**The elastic constant C11 of crystals that contain strontium and the choice of a candidate**

Calculations with SevenNet-0 in SevenNet are made for one candidate after another, to find which of 15 crystals that contain strontium has an elastic constant C11 of 91.3 GPa within 9.0 GPa. For each candidate, previous calculations provide the volume per atom, as shown below.

\begin{tabular}{lr}
\hline
candidate & volume per atom (Å³) \\
\hline
BaSrTiRuO6 (P4/mmm) & 12.8 \\
SrY2B2O7 (R32) & 18.7 \\
SrCdCuPd (F-43m) & 21.4 \\
Sr2ScNbO6 (P4/mmm) & 13.8 \\
Sr4Te3Se (Pm-3m) & 36.4 \\
SrCaCr2O4 (I4/mmm) & 13.7 \\
Sr2CuAsO6 (Fm-3m) & 11.8 \\
SrCaNb2O6 (P4/mmm) & 13.5 \\
SrCaNF (R3m) & 17.7 \\
Sr2ScTaO6 (P4/mmm) & 13.7 \\
Sr2TiPbO6 (P4/mmm) & 14.0 \\
Sr2TiPbO6 (P4mm) & 14.5 \\
Sr2ClF3 (R3m) & 20.6 \\
Sr2HfSnO6 (P4/m) & 13.9 \\
Sr2ZrSnO6 (P4mm) & 14.4 \\
\hline
\end{tabular}

For crystals that contain strontium, previous results indicate that the elastic constant C11 is mostly lower where the volume per atom is larger. Candidates are chosen accordingly. The search begins with Sr2ScTaO6. Its elastic constant C11 is calculated as 312.4 GPa. As the value is above the target, SrCdCuPd is tried next, having a larger volume per atom (21.4 Å³). It yields 77.6 GPa. From a straight line through the last two points, a volume per atom of about 21.0 Å³ is expected to meet the target. Sr2ClF3 comes closest at 20.6 Å³ and gives 84.2 GPa. With the target at 91.3 GPa, this result is close enough, and the search concludes with this crystal.